Search across crystals that contain tin for a given minimum direct gap

Among 13 crystals that contain tin, we look for one whose minimum direct gap lies within 0.1 eV of 0.8 eV. The calculations use VASP 6.6.1 at the PBEsol level, one candidate at a time. The candidates and their formation energy, as found in earlier calculations, are as follows.

| candidate | structure | formation energy (eV/atom) |
|---|---|---|
| Sn2Se3S | C2 | -0.28 |
| Ge3SnO8 | C2 | -1.62 |
| SnTe2O6 | P2_1/c | -1.30 |
| SiGeSn2O8 | C2/m | -1.95 |
| TiGeSn2O8 | P-1 | -2.09 |
| GeSnO4 | P2_1/m | -1.67 |
| Na2HgSnSe3S | Cm | -0.60 |
| SnO2 | Imma | -1.47 |
| HfSiSnO6 | P1 | -2.56 |
| OsSnTe | Pmn2_1 | -0.01 |
| SnSiO4 | R-3m | -2.05 |
| YTaNi2Sn2 | R3m | -0.54 |
| Na2SnSe3 | P-1 | -0.73 |

Among crystals that contain tin, a higher formation energy has mostly gone with a smaller minimum direct gap in earlier results. The search uses this to decide which candidate to try.

The first candidate is Ge3SnO8, with a calculated minimum direct gap of 2.8 eV. As the value exceeds the target, a crystal with a higher formation energy is chosen next. This is OsSnTe, at -0.01 eV/atom, and the result is 0.8 eV. This crystal meets the target of 0.8 eV, which concludes the search after two runs.